We want the strain along [0001] under uniaxial stress at which Te (P3_121) has a uniaxial stress of 0.43 GPa, give or take 0.04 GPa. The runs below use HSE06 in the unnamed plane-wave code. For this one, runs can be done at -1, -0.5, +0.5 and +1 % and nowhere in between.

A first calculation at -0.5 % comes out at -0.16 GPa. The value so far is too low. Since more stretching needs more tensile stress, the next setting to try is +1 %, and that gives 0.41 GPa. That meets the target within the tolerance, and the search ends here.